### Strain along [010] under uniaxial stress and the transverse strain of Hf3Nb4C3N4 (Cm)

At which strain along [010] under uniaxial stress does Hf3Nb4C3N4 (Cm) reach a transverse strain of 0.125 %, to within 0.020 %? This is settled by r2SCAN calculations run in VASP. We can run at -1, -0.5, +0.5 and +1 %, with nothing in between.

Starting point +0.5 % yields −0.122 %. Current result is too low, and a crystal that is stretched in one direction usually shrinks across it. That points to −0.5 %, which comes out at 0.112 %. That is within tolerance, so the search stops here.